Using GPAW 26.7.0 with HSE06@PBE, we search for the biaxial strain in the (001) plane that gives GaN5O14 (I-4) a band gap of 3.830 eV, accepting any result within 0.010 eV of this value. The crystal structures were taken from an earlier relaxation with r2SCAN+D3(BJ). The setup permits computations at 0, +1.5, +3 and +4.5 %, and no further settings are included in the series.

We begin at 0 %, where the calculation yields 3.930 eV. The extreme setting used in the first run produced a value that was too high, which leaves only one side of the range open. The run with +3 % follows and gives 3.804 eV. Since the results at 0 % and +3 % bracket the target, we continue at +1.5 %, which lies between them, and obtain 3.873 eV. The target of 3.830 eV is bracketed by the results for +1.5 % and +3 %, two neighbouring settings, but both remain outside the tolerance. Of the two, +3 % comes closest with 3.804 eV. Linear interpolation suggests that the target would be met at about +2.4 %.

All calculations made in the course of this search appear in the table below, in the order in which they were run.

```
strain (%)	band gap (eV)
0	3.930
3	3.804
1.5	3.873
```